For Ti (hcp), the question is at which isotropic strain the pressure reaches 12 GPa, within 2 GPa. Calculations with r2SCAN in the unnamed plane-wave code answer it one run at a time. It helps to keep in mind that the calculations cover just -4.1, -2.8, -1.02, +2.37, +4.31 and +4.84 %, and nothing beyond these settings.

A first calculation at +4.84 % yields -13 GPa. With the current result too low, physics offers a clear hint: compressing the lattice raises the pressure. Following that hint, the search moves to +4.31 %, which gives -12 GPa. The direction was right and the step too small. At -1.02 %, further along, the result is 4 GPa. If the result changed in a straight line, the target would lie at about -3.69 %. The run at -4.1 %, the nearest available setting, gives 18 GPa. A linear estimate from the last two runs puts the target near -2.78 %. The nearest setting we can use is -2.8 %, and it yields 12 GPa. This is close enough to the target of 12 GPa, so the search stops after five runs.